Here we search 13 crystals of space group I4/mmm for a mean nearest-neighbour distance of 2.9431 Å, allowing 0.0300 Å. The calculations use r2SCAN in VASP and treat one candidate at a time.

The following table shows the mean atomic mass for all candidates, taken as known.

```
candidate,mean atomic mass (u)
CaCu2S2,46
Ba3NiO4,67
Ca4Bi2O,85
MgAu2,139
BaBe2P2,43
AlFe2Mo,59
La2As,118
Al3Mo2,55
Cr2Al,44
Ca2ZnH6,17
Sr2TiO4,41
Rb2CaH4,31
Ag5Hg4,149
```

In earlier results for crystals of space group I4/mmm, crystals whose mean atomic mass is higher mostly have a mean nearest-neighbour distance that is larger. This gives us a reasonable order in which to try the candidates. The calculation for Rb2CaH4 comes first and gives 2.4485 Å. We are below the target, and a crystal with a higher mean atomic mass comes next: Ca4Bi2O, at 85 u. Its result is 2.7138 Å. From a linear estimate based on the last two runs, the target should lie at a mean atomic mass near 132 u. The closest candidate left is MgAu2, with 139 u. Its result is 2.8174 Å. Since the value is too low, the next candidate should have a higher mean atomic mass. We take Ag5Hg4, with 149 u, which gives 2.9291 Å. This is close enough to the target, so we have found the crystal in question.